Our question concerns HgCdSe2 (Pmn2_1): which share of Se replaced by Bi yields a distance to the site's neighbours of 2.71 Å within 0.01 Å? We proceed by running PBE calculations in CP2K 2026.2. Since calculations could be done at 0, 6.25, 12.5 and 25 % only, the question must be answered among these values.

Starting at 6.25 %, we find 2.86 Å.
Too high so far. Since one run alone does not show which way to go, a second one follows at 12.5 %, yielding 2.88 Å.
Since the result moved away from the target, we switch to 0 % on the other side and find 2.71 Å.
That is close enough to 2.71 Å, and the search stops after three runs.